## Search over biaxial strain in the (0001) plane for a chosen density in Nb2V3Mo (R-3m)

The density of Nb2V3Mo (R-3m) is to be brought to 7.996 g/cm³, within 0.009 g/cm³, by adjusting the biaxial strain in the (0001) plane. Each setting is calculated with PET-OMAD-S using UPET 0.3.1. Calculations are available only at the following settings: -3, -2, -1 and 0 %.

The first setting tried is 0 %, and the value there is 7.930 g/cm³. As the result to date is too low, and because stretching a crystal usually lowers its density, the search moves to −1 %. This gives 7.992 g/cm³. As this falls within the tolerance, the search is complete.